Choice of biaxial strain in the (001) plane to reach a specified volume per atom for HfO2 (P4_2/nmc)

Using MACE 0.3.16 with MACE-MPA-0, a series of runs is made to locate the biaxial strain in the (001) plane at which the volume per atom of HfO2 (P4_2/nmc) matches 11.06 Å³ to within 0.03 Å³. The set of permitted settings is limited to -3, -2, -1 and 0 %, and any run must use one of these.

The search begins at −3 %, where the value is 10.73 Å³. The value so far is too low. Since stretching a crystal usually gives it more volume, the next setting lies on the side this indicates, and −2 % gives 10.89 Å³. The last two points, joined by a straight line, meet the target at around −0.9 %. Taking the nearest available setting, −1 %, the result is 11.07 Å³. The target is reached to within tolerance, and the search ends.